**Tuning the uniaxial stress of GeO2 (rutile) by strain along [001] under uniaxial stress**

At which strain along [001] under uniaxial stress does the uniaxial stress of GeO2 (rutile) come to 3.512 GPa, within 0.700 GPa? Calculations with rigid-ion Morse in LAMMPS 22 Jul 2025 answer this. Runs are available only at the following settings: -1.5, -0.75, +0.75 and +1.5 %.

The first run, at -1.5 %, gives -7.388 GPa.

The value so far is too low. Since more stretching needs more tensile stress, the next setting to try is +0.75 %, and it gives 3.404 GPa. This is close enough to 3.512 GPa, so no further runs are needed.